We want to find the pressure at which CuAg3Br2Cl2 (R-3m) has a mean nearest-neighbour distance of 2.75 Å, give or take 0.01 Å. The runs use PBE in Quantum ESPRESSO. Keep in mind that calculations can be run only at 0, 1, 2, 3 and 4 GPa, so the answer has to be one of these settings.

At 0 GPa, the first calculation gives 2.77 Å.

The result so far is too high, and pressure usually brings the atoms closer together. On that basis the search continues with 1 GPa, which returns 2.75 Å.

With this result inside the tolerance, the search is complete. It took two runs in total.